This section describes a search among 11 crystals that contain tantalum for a mean nearest-neighbour distance of 2.5186 Å, within a tolerance of 0.0300 Å. Each candidate was calculated in turn with PBEsol as implemented in VASP.

Before the search, the mean atomic mass of each candidate was already available. It is listed below.

| candidate | structure | mean atomic mass (u) |
|---|---|---|
| TaNbMo2 | Cmm2 | 116.4 |
| TaAsO4 | Pc | 53.3 |
| TaCoSn2O6 | Fm-3m | 57.3 |
| Ta4SeS3N4 | I4mm | 79.6 |
| Ta3AgO8 | Pmmn | 64.9 |
| ZrTaW2Mo4 | R-3m | 128.0 |
| HfTa3Si4 | Pm | 104.2 |
| KTa2AgO6 | P4/mmm | 60.5 |
| TaCu3Te3Se | R3m | 104.2 |
| TiTaW2 | P4mm | 149.1 |
| ScTaVAlO8 | I-4 | 36.0 |

Earlier results for crystals that contain tantalum show that those with a higher mean atomic mass mostly have a larger mean nearest-neighbour distance. We use this to guide the choice of candidates. Starting with ScTaVAlO8, we obtain a mean nearest-neighbour distance of 1.8652 Å. The result falls short of the target, which points to a crystal with a higher mean atomic mass. For HfTa3Si4, with 104.2 u, the value is 2.5078 Å. That matches the target of 2.5186 Å, so this is the crystal sought, found after two runs.